This section searches for the pressure at which SnSiO4 (P2_1/c) has a mean nearest-neighbour distance of 1.8160 Å, within 0.0007 Å. The runs use PBEsol in Quantum ESPRESSO. No values are stored for settings other than 0, 2.5, 5 and 7.5 GPa.

At 0 GPa, the starting run gives 1.8204 Å. It is known that pressure usually brings the atoms closer together. With the current value too high, the next setting is 5 GPa, and it gives 1.8110 Å. The last two runs, joined by a straight line, point to about 2.3 GPa. The nearest setting available is 2.5 GPa, and it gives 1.8156 Å. Since this lies within the tolerance of the target, no further runs are needed.